### Locating a target density within a set of crystals of space group I4/mmm

The aim was to identify, among 13 crystals of space group I4/mmm, a crystal whose density is 5.40 g/cm³ to within 0.20 g/cm³, with each candidate calculated in turn by PBEsol in the unnamed plane-wave code. For every candidate, the mean atomic mass was available beforehand and is given below.

```
candidate      mean atomic mass (u)
V3Ni2                         54.04
Ti2MoCN2                      38.62
Zr4CN3                        52.37
Ba2CoAg2Se2O2                 82.14
Sr2Ti2Sb2OF2                  63.17
TiTa2Nb2N5                    66.56
Fe4Pt                         83.69
Ti3CN2                        30.60
Fe12PdPt3                     85.11
In4Ag                        113.43
CeAl4                         49.61
MoGe2                         80.40
TiVGe                         57.15
```

Since earlier results for crystals of space group I4/mmm show that a higher mean atomic mass mostly goes with a higher density, the candidates are chosen with this in mind.

1. The search starts with Fe12PdPt3, which yields a density of 11.44 g/cm³.
2. Being too high, this led us to a candidate with a lower mean atomic mass, namely Ti3CN2 (30.60 u), for which the calculation gives 5.36 g/cm³.

Since this lies within the tolerance, this crystal is the one that was looked for, and two runs were needed in all.